Our target is a volume per atom of 30.7 Å³ for Ga3InSb4 (P-43m), within 0.1 Å³. We vary the biaxial strain in the (111) plane and calculate each setting with PBE in GPAW. At present the workflow accepts just the settings -2.25, -1.5, -0.75 and 0 %.

We start at 0 % and get 31.5 Å³. The last run leaves the value too high. It is known that stretching a crystal usually gives it more volume. Accordingly, the next run takes -1.5 %, giving 30.8 Å³. This lies within the tolerance, and the search closes after two runs.